Among 12 crystals of space group Pnma, the aim is a band gap on the k-point mesh of 2.9 eV (tolerance 0.1 eV). Candidates are calculated one by one using PBE+U in VASP 6.6.1. A gap below 0.1 eV counts as zero. For each candidate, the volume per atom is known from earlier calculations and is listed below.

| candidate | volume per atom (Å³) |
|---|---|
| Eu2YMn | 33.05 |
| LiEuSb | 26.98 |
| NdEuZn2Rh2 | 20.58 |
| EuErLuO4 | 14.29 |
| EuHfS3 | 23.15 |
| TiMnTlO4 | 14.26 |
| CaFeSiO4 | 12.87 |
| EuAl2Sb4 | 30.36 |
| CoSbO3 | 11.71 |
| EuDyCuS3 | 21.86 |
| EuCuP2 | 19.34 |
| FeCuPO4 | 13.80 |

Guided by earlier results for crystals of space group Pnma, in which the band gap on the k-point mesh is mostly smaller where the volume per atom is larger, the search proceeds accordingly.

We start with CaFeSiO4, which gives 3.4 eV.

This is too high, so a crystal with a larger volume per atom follows: EuErLuO4, with 14.29 Å³. It gives 1.6 eV.

From a straight line through the latest two points, the target corresponds to a volume per atom of about 13.26 Å³. We calculate FeCuPO4 (13.80 Å³), the closest match, and obtain 1.8 eV.

Within the candidate set, the search yields no hit. The expected volume per atom of the wanted crystal, inferred from the results and the guiding rule, lies between 12.87 Å³ and 13.80 Å³. No untried candidate falls in this range. The closest computed value is 3.4 eV, for CaFeSiO4.